The question here is at which biaxial strain in the (001) plane the volume per atom of CdGeP2 (I-42d) reaches 23.22 Å³, within 0.02 Å³, and we answer it with PET-OMat-S calculations in UPET. The calculations can only be carried out at -1, -0.5, 0, +0.5 and +1 %, so the answer has to come from among these settings.

The first run, at 0 %, gives 23.11 Å³.

Our current value is too low. Physics points the way here: stretching a crystal usually gives it more volume. Following that, we moved to +0.5 % and obtained 23.22 Å³.

The result is within the tolerance, which completes the search after two runs.